Picking a crystal with a given minimum direct gap from crystals that contain titanium

Goal: among 13 crystals that contain titanium, find one whose minimum direct gap is 2.867 eV, allowing 0.090 eV either way. We run PBEsol in ABINIT for one candidate at a time.

Earlier calculations give the mean nearest-neighbour distance for each candidate:

<table>
<tr><th>candidate</th><th>structure</th><th>mean nearest-neighbour distance (Å)</th></tr>
<tr><td>ZrTiO4</td><td>P-4m2</td><td>1.981</td></tr>
<tr><td>BaTi2PbO6</td><td>I4mm</td><td>2.040</td></tr>
<tr><td>Zr2HfTiO8</td><td>P-42m</td><td>1.984</td></tr>
<tr><td>HfTiO4</td><td>P2_1/m</td><td>1.882</td></tr>
<tr><td>Zr3TiS8</td><td>P-43m</td><td>2.457</td></tr>
<tr><td>Ca2TiSnO6</td><td>I4/m</td><td>2.047</td></tr>
<tr><td>TiGeO3</td><td>P4mm</td><td>1.901</td></tr>
<tr><td>Sr2HfTiO6</td><td>Fm-3m</td><td>2.130</td></tr>
<tr><td>Li2TiMoO6</td><td>R3</td><td>1.874</td></tr>
<tr><td>HfTiPb2O6</td><td>I4mm</td><td>2.056</td></tr>
<tr><td>TiSnO3</td><td>cubic perovskite</td><td>2.111</td></tr>
<tr><td>ZrHf2TiO8</td><td>P-42m</td><td>1.991</td></tr>
<tr><td>BaTiO3</td><td>R3m</td><td>2.056</td></tr>
</table>

The choice is guided by a trend seen in earlier results for crystals that contain titanium: the ones with a larger mean nearest-neighbour distance mostly have a smaller minimum direct gap.

1. We start with Li2TiMoO6, which gives 3.208 eV.
2. Too high, so the next candidate should have a larger mean nearest-neighbour distance. We take TiGeO3 (1.901 Å) and get 2.660 eV.
3. To bring the value up, we choose a crystal with a smaller mean nearest-neighbour distance, namely HfTiO4 (1.882 Å). The result is 2.824 eV.

The result falls inside the tolerance, so this crystal is the one we were after.